A density of 4.386 g/cm³, within 0.090 g/cm³, is looked for among 15 crystals of space group R3m that contain phosphorus. Candidates are calculated singly with GFN1-xTB in tblite.

The candidates are listed with their known mean atomic mass.

\begin{tabular}{lr}
\hline
candidate & mean atomic mass (u) \\
\hline
ScB4P5 & 24.31 \\
Ga5As2P2N & 57.44 \\
Al2In3As3P2 & 68.51 \\
In5AsP3N & 75.60 \\
In5As2P2N & 79.99 \\
Al5As3P2 & 42.16 \\
B5P2N3 & 15.80 \\
GaIn4P5 & 68.39 \\
Al7BP8 & 27.97 \\
Al5As2P2N & 36.07 \\
Ga4As2PN & 59.21 \\
In3BP4 & 59.90 \\
Al5As4P & 46.56 \\
InB3P4 & 33.89 \\
GaIn4As3P2 & 81.57 \\
\hline
\end{tabular}

Previous calculations on crystals of space group R3m that contain phosphorus mostly show a higher density for those with a higher mean atomic mass. The search was guided accordingly. The first candidate is Al5As4P, for which 3.582 g/cm³ is obtained. The result is below the target. GaIn4P5, whose mean atomic mass is higher (68.39 u), is calculated next, and 4.437 g/cm³ is obtained. With this, the sought crystal is found, and no further candidates were calculated.